This search looks for the biaxial strain in the (11-20) plane that brings the band gap of AlN (wurtzite) to 6.097 eV within 0.020 eV, using GPAW with PBE0@PBE. Before these calculations, the crystal structures had been relaxed with PBEsol. The settings available for a run are 0, +0.8, +1.6 and +2.4 %, and nothing in between.

The first run, at 0 %, gives 6.174 eV. With the first run at the end of the range already too high, every remaining candidate lies on one side. The workflow picks +0.8 % and obtains 6.095 eV. That is close enough to 6.097 eV, and the search ends after two runs. Interpolated between runs, the setting for exactly 6.097 eV comes to about +0.780 %.